Goal: among 15 crystals that contain hafnium, one with a maximum zone-centre phonon frequency without LO shift of 393 cm⁻¹, within 20 cm⁻¹. Candidates run one by one with LDA in the unnamed code.

Mean atomic mass is known for all candidates and listed here:

| candidate | structure | mean atomic mass (u) |
|---|---|---|
| Ca2HfSnO6 | C2/m | 47.34 |
| HfSiGe2O8 | C2/m | 39.99 |
| HfSnO4 | F-43m | 60.20 |
| HfSeS | P3m1 | 96.51 |
| HfC | rock salt | 95.25 |
| BaSrHf2O6 | Fm-3m | 67.79 |
| Sr2HfSnO6 | I4/m | 56.84 |
| Hf2Au | I4/mmm | 184.65 |
| ZrHfO4 | P4/mmm | 55.62 |
| ZrHfC | Pmn2_1 | 93.91 |
| Ba3HfO5 | I4/mcm | 74.50 |
| BaHfAl2O6 | R32 | 46.58 |
| HfO2 | P4_2/nmc | 70.16 |
| LiHf2 | I4/mmm | 121.31 |
| HfTa2C3 | Immm | 96.07 |

For crystals that contain hafnium, earlier results link a higher mean atomic mass mostly to a lower maximum zone-centre phonon frequency without LO shift, which guides the next choice.

Start with Ba3HfO5. Its maximum zone-centre phonon frequency without LO shift is 767 cm⁻¹.

This is too high, so a crystal with a higher mean atomic mass is taken next: LiHf2, whose mean atomic mass is 121.31 u. It gives 382 cm⁻¹.

This is the crystal sought, found after two runs.